Here the aim is to adjust the share of Ir replaced by Pt until the lattice parameter a of AgIr (WC type) comes within 0.003 Å of 2.773 Å. Each run is a calculation with PBE in VASP 6.6.1. The available settings are limited to 0, 25, 50, 75 and 100 %, and the answer must be sought among these.

We begin at 0 % and obtain 2.751 Å.

With the first run at an end of the range and its result too low, the remaining candidates lie on one side. 50 % is run next and gives 2.772 Å.

Since this value is close enough to the target of 2.773 Å, the search is complete. It took two runs.